Which of 12 crystals that contain tantalum has a Debye temperature of 587.8 K, within 10.0 K? Calculations with LDA in Quantum ESPRESSO answer this, one candidate at a time.

The table below gives the mean nearest-neighbour distance of every candidate, taken from earlier calculations.

| candidate | structure | mean nearest-neighbour distance (Å) |
|---|---|---|
| TaC | rock salt | 2.21 |
| TaInNi2 | Heusler | 2.61 |
| Hf2TaC3 | P-3m1 | 2.25 |
| Ta2PtW | P4/mmm | 2.76 |
| TaSi | Cmmm | 2.56 |
| TaP | rock salt | 2.49 |
| KTaO3 | cubic perovskite | 2.14 |
| TaP | I4_1md | 2.50 |
| NaTaO3 | cubic perovskite | 2.11 |
| Ba2TaAlO6 | Fm-3m | 2.12 |
| BaTaO3 | cubic perovskite | 2.19 |
| TaAgO3 | cubic perovskite | 2.11 |

Earlier results for crystals that contain tantalum show that those with a larger mean nearest-neighbour distance mostly have a lower Debye temperature. This guides the choice among the candidates.

1. Taking TaP (I4_1md) as the first candidate, we obtain a Debye temperature of 440.4 K.
2. The value is below the target, and the next candidate is therefore TaC, whose mean nearest-neighbour distance of 2.21 Å is smaller. Its result is 598.4 K.
3. Taking the last two results as lying on a straight line, one expects the target near a mean nearest-neighbour distance of 2.23 Å. We therefore calculate Hf2TaC3, whose mean nearest-neighbour distance of 2.25 Å is the closest left, and obtain 583.2 K.

This is the crystal that was sought, and the search ends here.